We search 11 crystals of space group C2/m for a volume per atom of 13.19 Å³, within 0.20 Å³, calculating one candidate after another with PBEsol in the unnamed code.

This table gives the known mean atomic mass for every candidate.

| candidate | mean atomic mass (u) |
|---|---|
| Cd2As2O7 | 44.24 |
| Ni7Pd | 64.66 |
| ZrSnO4 | 45.66 |
| ReGe2 | 110.49 |
| Y2C3N6 | 27.08 |
| LuScNi4O8 | 41.62 |
| Nb2Te3 | 113.72 |
| CrMoSi4 | 43.38 |
| Co3PtSi8 | 49.71 |
| Zn2SeS | 60.45 |
| LiNbO3 | 29.57 |

We can use what is known for crystals of space group C2/m. In earlier results, those with a higher mean atomic mass mostly had a larger volume per atom, so that is how we pick.

First up is LiNbO3, which gives 11.97 Å³. The result falls short, so we pick LuScNi4O8, whose mean atomic mass is higher at 41.62 u. We get 10.73 Å³. LuScNi4O8 broke the pattern and moved away from the target. Mean atomic mass is only a guide, and we continue the search. Since that is too low, we choose Zn2SeS, with a higher mean atomic mass of 60.45 u, and obtain 17.07 Å³. A linear estimate through the last two points suggests a mean atomic mass near 48.93 u. Co3PtSi8, with 49.71 u, is the nearest candidate left, and it gives 13.24 Å³. The search stops with this crystal, since it is the one we were looking for.